**Searching over the strain along [001] under uniaxial stress for a wanted minimum direct gap in SnH5CI3N2 (Amm2)**

The target for SnH5CI3N2 (Amm2) is a minimum direct gap of 1.90 eV, within 0.01 eV. The setting to find is the strain along [001] under uniaxial stress, and PBE0 calculations in VASP are used for it. The geometries used here had been relaxed with r2SCAN first. The available settings are -2.4, -1.2, 0, +1.2 and +2.4 %, and no others.

A first run at 0 % comes out at 2.04 eV. The value is above the target. To see which way the setting acts, we try +2.4 % and get 2.17 eV. Drawing a straight line through the last two results gives roughly −2.6 %. The nearest setting we can use is −2.4 %, and it gives 1.90 eV. That is within the tolerance, so the search stops here.